Calculations at the PBEsol level with the unnamed plane-wave code were used to find the share of Na replaced by Li for which the volume per atom of NaH2N (Fddd) equals 10.565 Å³ to within 0.200 Å³. The available settings are restricted to 0, 25, 50, 75 and 100 %.

The first calculation, performed at 0 %, yielded 11.258 Å³. The first run sat at the edge of the available settings and exceeded the target. The search therefore moved inward to 50 %, where the result was 9.147 Å³. Linear estimation from the last two runs gives approximately 16 %. The calculation was therefore performed at 25 %, the nearest setting available, and gave 10.586 Å³. The deviation from the target of 10.565 Å³ is smaller than the tolerance, and the search was stopped at this point.

The table below gives all of the preceding runs, arranged in the order of their execution.

```
share replaced (%),volume per atom (Å³)
0,11.258
50,9.147
25,10.586
```